Below, 16 crystals that contain gallium are examined one at a time until one has a longitudinal speed of sound within 0.20 km/s of 3.05 km/s. Each longitudinal speed of sound is calculated with PET-MAD-S 1.6 in UPET. The mean nearest-neighbour distance of each candidate is known from earlier calculations and is listed below.

| candidate | structure | mean nearest-neighbour distance (Å) |
|---|---|---|
| GaIn5SbAs5 | P3m1 | 2.612 |
| GaAgTeSe | P3m1 | 2.494 |
| Al3Ga2InSb6 | P31m | 2.678 |
| GaIn3Sb2As2 | Pmm2 | 2.625 |
| AlGaPN | Pm | 2.040 |
| Ga2InB2N5 | I-4m2 | 1.783 |
| AlGaInP3 | I4mm | 2.443 |
| Ga3In3Sb5As | Cm | 2.622 |
| AlGa7Sb4As4 | Pm | 2.519 |
| Y2GaBP4 | Pm | 2.285 |
| GaIn3Sb2As2 | Cm | 2.601 |
| AlGaInSb3 | I4mm | 2.738 |
| Ga2In2SbAsP2 | P1 | 2.464 |
| Zr10AlGaSb6 | P-31m | 2.870 |
| GaInSe2 | R3m | 2.790 |
| GaBP2 | Cm | 2.072 |

Among crystals that contain gallium, a larger mean nearest-neighbour distance has mostly gone with a lower longitudinal speed of sound in earlier results. We use this to pick the next candidate. The first candidate is AlGa7Sb4As4, whose longitudinal speed of sound comes out at 4.45 km/s. The result lies above the target, so the search moves to a larger mean nearest-neighbour distance. GaInSe2, at 2.790 Å, gives 2.96 km/s. That matches the target of 3.05 km/s, so this crystal is the one sought.